Calculations in tblite with GFN1-xTB are used here. They should find the strain along [0001] under uniaxial stress at which GaAlAs2 (P3m1) reaches a volume per atom of 22.80 Å³, within 0.03 Å³. We may pick from 0, +1.2, +2.4 and +3.6 %. No other setting can be run.

The first run, at +3.6 %, gives 23.32 Å³. We know that stretching a crystal usually gives it more volume. The current value is too high. This points to +2.4 % as the next setting. The result is 23.14 Å³.

The linear estimate from the last two runs is +0.1 %. Nearest to that is 0 %, which gives 22.80 Å³. It meets the tolerance. In total the search took three runs.